### Searching among crystals that contain chlorine for a wanted band gap

Target: a band gap of 3.741 eV, with a tolerance of 0.100 eV. Candidates: 11 crystals that contain chlorine. Each is calculated in turn with PBE+D3(BJ) in GPAW 26.7.0.

For each candidate, the volume per atom from earlier calculations is listed here.

| candidate | structure | volume per atom (Å³) |
|---|---|---|
| Ir2Br5Cl | Amm2 | 27.341 |
| NbBr2Cl2 | Cm | 26.588 |
| TaMoAs2Cl2 | Cm | 18.500 |
| TaCl4 | C2/m | 24.168 |
| HgSCl | P2_1/m | 24.729 |
| CuCl2 | R-3m | 19.664 |
| SbI3Cl3F5 | P1 | 27.000 |
| LiBiSCl2 | Cmcm | 21.365 |
| MgHgCl4 | P-4m2 | 26.574 |
| Cs2CaH2Cl2 | P4/mmm | 30.286 |
| CuHgCl4 | P-4m2 | 25.505 |

Earlier results for crystals that contain chlorine point to a trend. A larger volume per atom mostly comes with a larger band gap, so we pick candidates accordingly.

We start with Ir2Br5Cl. Its band gap comes out as 1.163 eV. The result is below the target, which points to a crystal with a larger volume per atom. For Cs2CaH2Cl2, with a volume per atom of 30.286 Å³, the value obtained is 3.744 eV. This is the crystal we were looking for, so the search ends here.